Here 10 crystals of three elements are screened for a minimum direct gap of 4.998 eV, within 0.200 eV. The minimum direct gap of each candidate is computed separately with PBEsol in Quantum ESPRESSO. The formation energy of each candidate is known from earlier calculations. The following table lists these values.

| candidate | formation energy (eV/atom) |
|---|---|
| SrCaF4 (P4/nmm) | -3.99 |
| Al2GaN3 (Pm) | -1.18 |
| Al4Sb3As (P3m1) | -0.17 |
| VAlO4 (Cmcm) | -2.67 |
| MgNb2O6 (P2/c) | -2.73 |
| Sc5In3N8 (P3m1) | -1.18 |
| Ti3Si3N8 (R3) | -1.19 |
| Tl3SbBr6 (Fm-3m) | -0.75 |
| Zn6Te5Se (C2) | -0.43 |
| Cs2HgO2 (I4/mmm) | -1.11 |

Within crystals of three elements, earlier results show a trend. Those whose formation energy is higher mostly have a minimum direct gap that is smaller. This trend guides which candidate is taken next. Al4Sb3As is calculated first. The result is 0.268 eV. Being below the target, this calls for a candidate with a lower formation energy. MgNb2O6, at -2.73 eV/atom, gives 0.732 eV. A result that is too low calls for a lower formation energy. The candidate SrCaF4 has -3.99 eV/atom. It yields 6.998 eV. The three runs did not yield a crystal that meets the target of 4.998 eV. On the basis of the results and the search rule, such a crystal would have a formation energy between -3.99 eV/atom and -2.73 eV/atom. There is no remaining candidate in that range. The closest value obtained was 6.998 eV, for SrCaF4.